PBEsol calculations in VASP 6.6.1 are used to find at which pressure the maximum zone-centre phonon frequency without LO shift of Hf2SnO6 (P-3m1) equals 608.6 cm⁻¹, within 1.0 cm⁻¹. Calculations can be carried out only at the following settings: 0, 2.5, 5, 7.5 and 10 GPa.

At 0 GPa, the first run gives 594.2 cm⁻¹.

Because the opening run used the extreme setting and fell short of the target, the remaining options all lie on one side of it. Next in line is 5 GPa, with a result of 609.0 cm⁻¹. The search is complete, since this value is within the tolerance.